This section looks for the pressure that gives BN (Fmm2) a density of 2.420 g/cm³, allowing a tolerance of 0.010 g/cm³. The calculations were carried out with rev-vdW-DF2 in VASP 6.6.1. The calculations were limited to the settings 0, 1, 2, 3 and 4 GPa. Any answer therefore refers to one of these values rather than to a point in between.

The first run, at 0 GPa, gives 2.303 g/cm³.

It is known that pressure raises the density. As the result up to this point was too low, this pointed towards 2 GPa, which gave 2.414 g/cm³. This lies close enough to the target of 2.420 g/cm³, and the search was therefore stopped after two runs.